The elastic constant C11 was to come to 365.6 GPa, within 10.0 GPa, for one of 8 crystals of space group Fd-3m. The candidates were calculated singly with PBEsol in the unnamed code.

For each candidate the volume per atom was known from earlier calculations, as listed in the following table.

| candidate | volume per atom (Å³) |
|---|---|
| La2Zr2O7 | 14.07 |
| Lu2Ge2O7 | 10.75 |
| In3Te4 | 33.60 |
| Sc2Zr2O7 | 11.87 |
| Sn2As2O7 | 12.16 |
| LiGa | 14.55 |
| Ga3Te4 | 28.15 |
| Sr2NF | 18.43 |

Earlier results for crystals of space group Fd-3m showed that those with a larger volume per atom mostly had a lower elastic constant C11. This guided the choice of candidates. The calculation for In3Te4, taken first, gave 44.2 GPa. The value was below the target. A smaller volume per atom was needed, and LiGa, at 14.55 Å³, gave 69.1 GPa. Too low, so the search moved to a smaller volume per atom, choosing Lu2Ge2O7 at 10.75 Å³. It gave 397.9 GPa. By a straight line through the last two points, the target lay at a volume per atom of about 11.12 Å³. Among the remaining candidates Sc2Zr2O7 was nearest (11.87 Å³) and gave 332.9 GPa. Search stopped after four runs. The results and the guiding rule placed the volume per atom of the wanted crystal between 10.75 Å³ and 11.87 Å³. No candidate left untried had a volume per atom in that interval. Closest result: Lu2Ge2O7, with 397.9 GPa.